Finding the biaxial strain in the (001) plane that gives GaInTeS (Pm) a target mean nearest-neighbour distance

This workflow looks for the biaxial strain in the (001) plane that brings the mean nearest-neighbour distance of GaInTeS (Pm) to 2.5362 Å, with a tolerance of 0.0007 Å. The calculations use MACE-MPA-0 in MACE 0.3.16. No run can be made at settings other than 0, +0.8, +1.6 and +2.4 %.

The starting point is +1.6 %, and the result there is 2.5461 Å. Because stretching a crystal usually moves its atoms apart, and the value so far is too high, the workflow moves to 0 %. This run gives 2.5365 Å. This result is within the tolerance, so the search ends here.